The question in this part is which of 11 crystals of space group P-43m that contain carbon has a shear modulus of 86.83 GPa, within 4.00 GPa, where the shear modulus is calculated for one candidate at a time with PET-MAD-S 1.6 in UPET. From earlier calculations, the mean nearest-neighbour distance is available for every candidate, as shown in the following table.

| candidate | mean nearest-neighbour distance (Å) |
|---|---|
| SiC7 | 1.632 |
| SiSn3C4 | 2.024 |
| Ge7C | 2.219 |
| Ge5C3 | 2.082 |
| Si4GeC3 | 1.988 |
| Ge3Sn4C | 2.412 |
| Si4Ge3C | 2.137 |
| HfTa3C4 | 2.097 |
| Sn5C3 | 2.325 |
| Zr4GeC3 | 2.268 |
| GeSn4C3 | 2.279 |

Since earlier results for crystals of space group P-43m that contain carbon show that a larger mean nearest-neighbour distance generally comes with a lower shear modulus, this was used as a guide in the search.

1. The first calculation was done for Ge3Sn4C, and the result is 30.79 GPa.
2. This is too low, so the next candidate should have a smaller mean nearest-neighbour distance: GeSn4C3, with a mean nearest-neighbour distance of 2.279 Å, which gives 51.78 GPa.
3. Drawing a straight line through the last two results, the target would be reached at a mean nearest-neighbour distance of about 2.057 Å, so the nearest remaining candidate, Ge5C3 (2.082 Å), was calculated next and gives 94.89 GPa.
4. According to a straight line through the last two results, a mean nearest-neighbour distance of about 2.119 Å should meet the target. The closest of the remaining crystals is Si4Ge3C, with 2.137 Å, which gives 65.73 GPa.
5. A straight line through the last two results puts the target at a mean nearest-neighbour distance of about 2.097 Å. Of the remaining candidates, HfTa3C4 comes closest with 2.097 Å, and it gives 84.04 GPa.

This meets the target: HfTa3C4 gives 84.04 GPa, after five runs in total.